Search over pressure for a set density of MgO (rock salt)

The question is which pressure brings the density of MgO (rock salt) to 3.60 g/cm³, within 0.01 g/cm³. Calculations with PET-OMAD-S in UPET 0.3.1 answer it. Runs are possible only at 0, 1.5, 3 and 6 GPa.

First setting: 0 GPa. Result: 3.57 g/cm³. The value so far is too low. It is known that pressure raises the density. This points to 3 GPa. The run there gave 3.63 g/cm³.

A straight line through the last two runs reaches the target near 1.5 GPa. The nearest available setting is 1.5 GPa. It gives 3.60 g/cm³. The result lies within the tolerance. No further runs are needed.